The task is to find the biaxial strain in the (001) plane at which HfSi2GeO8 (Imm2) has an effective hole mass of 1.582 mₑ, to within 0.010 mₑ. The answer is sought through PBEsol calculations in VASP. The available runs are limited to the settings -2, -1, 0, +1 and +2 %.

A first run at 0 % gives 1.545 mₑ. Since the result is too low and its trend with the setting is not yet known, a further run follows at +1 %, with 1.583 mₑ. The result meets the target within the tolerance, and the search stops here, after two runs. By interpolation between runs, the setting for exactly 1.582 mₑ is roughly +0.97 %.